We look for a crystal among 12 crystals of four elements with a transverse speed of sound of 1.4 km/s. A deviation of up to 0.1 km/s is accepted. Each candidate is calculated separately with MACE at the MACE-MPA-0 level. Earlier calculations give the mean nearest-neighbour distance of each candidate. The table below lists them.

\begin{tabular}{lrr}
\hline
candidate & structure & mean nearest-neighbour distance (Å) \\
\hline
Nb8FeCoSi2 & P422 & 2.5816 \\
Ni3Cu2Ag3Sn4 & P2/m & 2.6014 \\
Mn2FeC6N6 & P-31m & 1.3743 \\
BaTiAl2O6 & P4/mmm & 2.0013 \\
Ga2Cd3SnO8 & Cm & 2.0506 \\
Ga2InSbAs2 & P3m1 & 2.5735 \\
AlBSbP & I2\_12\_12\_1 & 2.2061 \\
CaHfTa2O8 & P2 & 1.9804 \\
LiHf2BiO6 & Fm-3m & 2.2198 \\
Cu6SbAsSe8 & Amm2 & 2.4368 \\
BaSrAs4O12 & P2/m & 1.9528 \\
BaCaNb2O6 & P4mm & 2.1686 \\
\hline
\end{tabular}

In earlier results for crystals of four elements, candidates whose mean nearest-neighbour distance is larger mostly have a transverse speed of sound that is lower. We rely on this when choosing.

First up is LiHf2BiO6, with a transverse speed of sound of 2.9 km/s.

The result is above the target. The next candidate should have a larger mean nearest-neighbour distance. We take Nb8FeCoSi2, whose mean nearest-neighbour distance is 2.5816 Å, and get 3.3 km/s.

The result for Nb8FeCoSi2 does not follow the trend. The mean nearest-neighbour distance is not the only thing that counts. Since the value is too high, we look for a larger mean nearest-neighbour distance. Ni3Cu2Ag3Sn4 has 2.6014 Å. It gives 1.4 km/s.

This crystal meets the target of 1.4 km/s within the tolerance. We stop here, after three runs.